# A hunt through crystals that contain fluorine for a given density

Can one of 12 crystals that contain fluorine reach a density of 3.218 g/cm³? A match within 0.200 g/cm³ counts. We test candidates one after another with PBE, run in VASP. The table below gives the mean atomic mass of each candidate, which is known in advance.

| candidate | structure | mean atomic mass (u) |
|---|---|---|
| LiZnF3 | P-6m2 | 25.9 |
| RbCdF3 | cubic perovskite | 51.0 |
| Lu2YF3 | P-4m2 | 82.6 |
| MgF | Cmcm | 21.7 |
| NaF2 | P6/mmm | 20.3 |
| Hf3Si2F | I4/mmm | 101.8 |
| V3F | P6_3/mmc | 43.0 |
| Sc2SiF2 | P-3m1 | 31.2 |
| Hf3Ta2F | P4/mmm | 152.7 |
| YF | wurtzite | 54.0 |
| V3F | Fm-3m | 43.0 |
| Tl2F | P4/mmm | 142.6 |

The choice follows a trend seen in earlier results for crystals that contain fluorine. In these crystals, the density mostly rises with the mean atomic mass. A higher mean atomic mass usually means a higher density.

We start with Tl2F. The result is 5.391 g/cm³.

To bring the value down, we need a lower mean atomic mass. Hf3Si2F has 101.8 u and gives 8.236 g/cm³.

The rule of thumb fails for Hf3Si2F. Its result lies further off. Clearly the mean atomic mass is not the only factor, so the search goes on. To bring the value down, we need a lower mean atomic mass. LiZnF3 has 25.9 u and gives 3.244 g/cm³.

This is the crystal the search was looking for.